## Search among crystals of three elements for a wanted minimum direct gap

Which of 14 crystals of three elements has a minimum direct gap of 4.709 eV, within 0.100 eV? To answer this, the minimum direct gap was calculated for one candidate at a time with optB86b-vdW in VASP. Each candidate's mean nearest-neighbour distance has been obtained in earlier calculations. The values are summarised in the following table.

```
candidate         structure  mean nearest-neighbour distance (Å)
H10C15O2                P-1                                1.160
ZrSiO4                 R-3m                                1.956
SrZrO3     cubic perovskite                                2.247
ZnCd3Se4              P-43m                                2.548
Ba2AuSb             Heusler                                3.537
SrSnO3     cubic perovskite                                2.211
Zn2CdS3                Imm2                                2.372
Sc4Te3Se3                C2                                2.734
TiSnCl6               Fm-3m                                2.401
ZnPbSe2                P3m1                                2.586
MgSiAs2               I-42d                                2.440
ZrSiO4                F-43m                                1.685
Sc2InN3               P-3m1                                2.260
B3BiAs2                P3m1                                2.114
```

For crystals of three elements, earlier results indicate that the minimum direct gap is mostly smaller where the mean nearest-neighbour distance is larger. This relation was used to choose candidates.

1. The first candidate is ZnPbSe2, with a calculated minimum direct gap of 1.320 eV.
2. Since the value falls short, a candidate with a smaller mean nearest-neighbour distance comes next. That is ZrSiO4 (F-43m) (1.685 Å), which gives 4.658 eV.

Because this result lies within the tolerance, this crystal is the one sought, identified after two runs.